Finding the pressure that gives FeC5O5 (C2/c) a target band gap

This search asks at which pressure the band gap of FeC5O5 (C2/c) reaches 3.42 eV, within 0.01 eV. LDA calculations in GPAW answer it. We take the crystal structures from relaxations carried out with HSE06+D3. The data set contains runs at 0, 1, 2 and 3 GPa only.

A first run at 0 GPa returns 3.58 eV.

A value that is too high at the outermost setting leaves only one direction open. The search therefore tries 2 GPa next and obtains 3.46 eV.

The last two runs, joined by a straight line, point to about 2.7 GPa. The closest available setting, 3 GPa, gives 3.42 eV.

The target, 3.42 eV, is reached within the tolerance, and the search stops.